# Finding the share of Ge replaced by C that gives Si7Ge3 (Imm2) a target lattice parameter c

The question addressed here is what share of Ge replaced by C gives Si7Ge3 (Imm2) a lattice parameter c of 4.82 Å, to within 0.03 Å. Each step is a calculation with PET-OMAD-S, carried out in UPET 0.3.1. The available settings are limited to 0, 33.3, 66.7 and 100 %.

A first calculation at 66.7 % returns 5.07 Å. Too high so far. To establish the direction, a second point is taken at 33.3 %, which yields 5.23 Å.

The last step went the wrong way, so the next run is at 100 %, on the other side. It gives 4.83 Å. As this is close enough to the target of 4.82 Å, no further runs were needed.